Which of 10 crystals of three elements has a volume per atom of 11.05 Å³, within 0.60 Å³? We calculate the volume per atom with SevenNet-l3i5 in SevenNet 0.13.0, one candidate at a time.

We already have the mean atomic mass for all the candidates, as listed here.

| candidate | mean atomic mass (u) |
|---|---|
| KNbO3 (R3m) | 36 |
| Fe3CoB4 (Pm) | 34 |
| Mn2Ni5Pt (P4/mmm) | 75 |
| In8CdAu (C222) | 123 |
| HfSi4C5 (I-4) | 35 |
| KBiO2 (P6_3/mmc) | 70 |
| NaRu3Si2 (P6/mmm) | 64 |
| MgNi2Si (P6_3/mmc) | 42 |
| TiFeO3 (R-3) | 30 |
| NaEuZn2 (P4/mmm) | 76 |

Earlier results for crystals of three elements show that those with a higher mean atomic mass mostly have a larger volume per atom. We can use this to guide our choice. We start with Fe3CoB4. The calculation gives 7.96 Å³. Too low. The next candidate should have a higher mean atomic mass, so we take MgNi2Si, at 42 u, and get 13.35 Å³. From a linear estimate through the last two points, the target lay near a mean atomic mass of 39 u. The nearest candidate left was KNbO3, with 36 u. Its result was 13.68 Å³. The rule of thumb did not hold for KNbO3, whose result moved away from the target. Other things besides the mean atomic mass play a role, so the search goes on. To bring the value down toward the target, we try HfSi4C5, with a lower mean atomic mass of 35 u. The result is 11.28 Å³. This crystal matches the target closely enough, and the search is complete.